# Screening crystals that contain tellurium for a target density

The question addressed here is which of 10 crystals that contain tellurium has a density of 7.055 g/cm³, within 0.090 g/cm³. The density is calculated with PET-OMat-S in UPET 0.3.1, one candidate at a time.

The known mean atomic masses of the candidates are listed in the table below.

```
candidate,mean atomic mass (u)
AuPTeI (Pmc2_1),120.6
La2NiSiTe6 (P4/mmm),113.0
Ag2SiTe3 (Cmc2_1),104.4
ZnTe (P6_3mc),96.5
MnTe2 (Fd-3m),103.4
InBiTeS2 (Imm2),103.1
CsKTe3 (Cmc2_1),111.0
InTe (I4/mcm),121.2
Mg3TeSeS (P3m1),51.9
Mg3ZnTe4 (R-3m),81.1
```

In earlier results for crystals that contain tellurium, the mean atomic mass and the density mostly rise together: a higher mean atomic mass goes with a higher density. This is used to select candidates.

The first candidate is MnTe2, whose density comes out as 6.302 g/cm³.

This is too low, so a crystal with a higher mean atomic mass is taken next: AuPTeI, whose mean atomic mass is 120.6 u. It gives 7.075 g/cm³.

This crystal is the one looked for, and no further candidates need to be examined.